Calculations with LDA in SIESTA 5.4.2 search 10 crystals that contain cadmium for a formation energy of −0.985 eV/atom, within 0.060 eV/atom. One candidate is calculated at a time. The mean nearest-neighbour distance of every candidate is known from earlier calculations. It is listed in the following table.

```
candidate     structure  mean nearest-neighbour distance (Å)
CdHg5Te3S3         P3m1                                 2.62
MgZn2CdO4          P3m1                                 1.97
CdCuO2            P-4m2                                 2.00
CrCdS2              R3m                                 2.37
Cd2PbTe2Se         Imm2                                 2.76
CdP4             P2_1/c                                 2.27
Zn2Cd3S5         I4/mmm                                 2.57
MgZn3Cd3Se7         R3m                                 2.49
Be2Cd4Te3Se3       P3m1                                 2.48
CdGe2SnO7            C2                                 1.83
```

Earlier results for crystals that contain cadmium suggest a rule. A larger mean nearest-neighbour distance mostly comes with a higher formation energy. Candidates were chosen with this in mind.

First, Cd2PbTe2Se is tried. It gives a formation energy of −0.250 eV/atom. This exceeds the target. CrCdS2 is chosen next, since its mean nearest-neighbour distance of 2.37 Å is smaller. The result is −0.433 eV/atom. The result is too high. The next crystal, CdCuO2, has a smaller mean nearest-neighbour distance of 2.00 Å. It yields −0.979 eV/atom. The crystal meets the condition. The search took three runs.